Which of the crystals with the rock-salt structure has the wanted Fermi velocity

Using PBEsol+SOC in Elk, candidates among 12 crystals with the rock-salt structure are calculated one by one until one has a Fermi velocity within 0.40 ×10⁵ m/s of 9.37 ×10⁵ m/s. The crystal structures were relaxed beforehand with another method, r2SCAN. Each candidate's mean atomic mass is listed here:

```json
[
  {"candidate": "FeS", "mean atomic mass (u)": 44},
  {"candidate": "GaSb", "mean atomic mass (u)": 96},
  {"candidate": "InC", "mean atomic mass (u)": 63},
  {"candidate": "GaBi", "mean atomic mass (u)": 139},
  {"candidate": "ZrC", "mean atomic mass (u)": 52},
  {"candidate": "InP", "mean atomic mass (u)": 73},
  {"candidate": "FeO", "mean atomic mass (u)": 36},
  {"candidate": "NbC", "mean atomic mass (u)": 52},
  {"candidate": "GaP", "mean atomic mass (u)": 50},
  {"candidate": "TiC", "mean atomic mass (u)": 30},
  {"candidate": "InAs", "mean atomic mass (u)": 95},
  {"candidate": "FeSe", "mean atomic mass (u)": 67}
]
```

Earlier results for crystals with the rock-salt structure show that those with a higher mean atomic mass mostly have a higher Fermi velocity. This guides the choice of the next candidate.

For InP, the first candidate, the calculation gives 7.20 ×10⁵ m/s.

Below the target: a higher mean atomic mass is needed, and InAs, at 95 u, gives 8.02 ×10⁵ m/s.

By a linear estimate from the last two results, the target lies at a mean atomic mass near 131 u. Closest among the rest is GaBi, at 139 u, which gives 12.48 ×10⁵ m/s.

Next comes GaSb, whose mean atomic mass of 96 u is nearest to 108 u, where a straight line through the last two results reaches the target. It gives 11.57 ×10⁵ m/s.

Answer: none of the remaining candidates. To reach the target of 9.37 ×10⁵ m/s, the wanted crystal would need a mean atomic mass from 95 u to 96 u, judging by the results so far and the rule used in the search. No untried candidate lies in that range. The nearest result came from InAs, at 8.02 ×10⁵ m/s.